At which strain along [001] under uniaxial stress does the density of ZrHfSe4 (I-4m2) equal 6.43 g/cm³, within 0.02 g/cm³? The question is answered by PET-OMat-S+D3(BJ) calculations in UPET. Calculations can be carried out only at the following settings: -3, -1.5, 0, +1.5 and +3 %.

The initial run is made at −1.5 % and gives 6.51 g/cm³.

At this stage the result was too high. It is known that stretching a crystal usually lowers its density. Accordingly, the search moved to 0 %, where the calculated value was 6.42 g/cm³.

As this is within the tolerance of the target value, no further runs were made. The search required two runs.

An interpolation between the runs gives about −0.17 % for exactly 6.43 g/cm³.